## The share of Ga replaced by Al at which GaSb (zinc blende) reaches a given band gap

The runs below search for the share of Ga replaced by Al that gives GaSb (zinc blende) a band gap of 0.52 eV, allowing 0.08 eV either way. They were done with LAK in VASP. The data set contains runs for 0, 25, 50, 75 and 100 %, and for no other settings.

The search starts at 50 %, where the result is 0.79 eV.

The value is above the target, and a single run does not show the direction to take. A second run at 100 % gives 1.70 eV.

Drawing a straight line through the last two results puts the target near 35 %. The closest setting that can be used is 25 %, and it gives 0.53 eV.

This is within the tolerance, so the search ends at 25 % with 0.53 eV, after three runs in total.